Among 9 crystals that contain yttrium, one with a formation energy of −1.43 eV/atom ± 0.08 eV/atom is to be found. PBEsol calculations in Quantum ESPRESSO 7.5 are made for one candidate at a time. Values of mean nearest-neighbour distance, known for each candidate from previous calculations, are summarised in the following table.

| candidate | structure | mean nearest-neighbour distance (Å) |
|---|---|---|
| LaYScAlO6 | R3 | 2.0215 |
| YAgO2 | R-3m | 2.0949 |
| YMgTl | P-62m | 2.9909 |
| YCuO2 | P6_3/mmc | 1.9191 |
| YAg2Sn | Heusler | 2.9848 |
| Y2InPdSi4 | P4/mmm | 2.8737 |
| YAl5N6 | P2/m | 2.0381 |
| YSc | WC type | 3.3205 |
| Y2MgGe2 | P4/mbm | 2.7424 |

For crystals that contain yttrium, earlier results indicate that the formation energy is mostly higher when the mean nearest-neighbour distance is larger. This trend was applied when selecting candidates.

The first candidate is YCuO2, for which −2.43 eV/atom is obtained. Too low a value is found, so the search moves to a larger mean nearest-neighbour distance. For Y2MgGe2, with 2.7424 Å, −0.86 eV/atom is obtained. With the result above the target, YAgO2 is calculated next, as its mean nearest-neighbour distance of 2.0949 Å is smaller. This yields −2.32 eV/atom. Search outcome: no match. According to the guiding rule and the values computed so far, the wanted crystal should have a mean nearest-neighbour distance in the range 2.0949 Å to 2.7424 Å. No candidate left untested falls within this range. The closest value, −0.86 eV/atom, was given by Y2MgGe2.